This memo describes a search for the strain along [010] under uniaxial stress at which SiC (Cm) has a volume per atom of 10.86 Å³, with a tolerance of 0.01 Å³. The calculations use PBEsol in GPAW. Only the following settings can be evaluated: -0.8, 0, +0.8 and +1.6 %.

A first calculation at -0.8 % yields 10.77 Å³. With the result too low, the next setting is chosen on the side indicated by physics: stretching a crystal usually gives it more volume. The run at 0 % returns 10.82 Å³. Using a linear estimate from the last two runs, the target lies at about +0.64 %. The nearest available setting, +0.8 %, gives 10.86 Å³. The result agrees with the target of 10.86 Å³ within the tolerance, so no further runs are needed.